Among 13 crystals that contain oxygen, one is sought whose band gap is 1.09 eV within 0.20 eV. Calculations with PBE+D3(BJ) in CP2K are run on one candidate after another.

Earlier calculations give the mean nearest-neighbour distance for each candidate:

| candidate | mean nearest-neighbour distance (Å) |
|---|---|
| Sr2CuBr2O2 (I4/mmm) | 2.490 |
| AgO2 (Cmcm) | 2.070 |
| Ag6BrClO2 (P4/mmm) | 2.422 |
| CsLuS2O8 (C2/m) | 1.696 |
| GeO2 (I-4m2) | 1.768 |
| Sr2TeO (R-3m) | 2.853 |
| MgGeO2 (P2_1/m) | 1.963 |
| As2O3 (P-3m1) | 2.168 |
| Ca3PbO (Pm-3m) | 2.621 |
| Li2HClO (Pnma) | 1.627 |
| Bi2SO2 (I4/mmm) | 2.506 |
| KNaO (half-Heusler) | 2.605 |
| CaSn2PbO6 (Pmm2) | 2.129 |

In earlier results for crystals that contain oxygen, the band gap was mostly smaller where the mean nearest-neighbour distance was larger. This helps decide which candidate to try.

Candidate one is KNaO, which gives 1.82 eV. That is too high, so next is a crystal with a larger mean nearest-neighbour distance. This is Sr2TeO, at 2.853 Å, and it gives 0.94 eV. This is the one. No further candidates are needed.